Here the share of Na replaced by Ag serves as the setting to be tuned. The goal is a volume per atom of 18.92 Å³ for NaInS2 (R-3m), within 0.08 Å³, as calculated with LDA in CP2K 2026.2. The search is restricted to 0, 33.3, 66.7 and 100 %, since runs are possible at these settings alone.

A first calculation is made at 0 %. It yields 20.18 Å³. The first run was made at an extreme setting. Its result was too high. This left only the settings on one side as candidates. The next choice was 33.3 %, which gave 19.57 Å³. A straight line through the last two runs reaches the target at about 69 %. The nearest available setting is 66.7 %, which gives 19.12 Å³. The result moved toward the target without reaching it. A run further along, at 100 %, gives 18.74 Å³. The settings 66.7 % and 100 % are adjacent in the available range. The target, 18.92 Å³, falls between their results. Neither result is within the tolerance, so no setting meets the target. The nearest result comes from 100 % and is 18.74 Å³. Linear interpolation between the two places the target at about 84 %.